The task is to find the biaxial strain in the (100) plane at which Ti4Al3Mo (Cm) has a volume per atom of 15.40 Å³, within 0.03 Å³. I use PET-OMAD-S calculations in UPET 0.3.1 for it. Keep in mind that the setup allows -3, -2, -1 and 0 % and nothing else.

I start at 0 % and get 15.77 Å³. The value so far is too high. Since stretching a crystal usually gives it more volume, I move to -1 %, which gives 15.59 Å³. From the last two runs, a linear estimate gives about -2.1 %. The nearest available setting is -2 %, and there I get 15.41 Å³. This meets the target 15.40 Å³ within the tolerance, so no further runs are needed.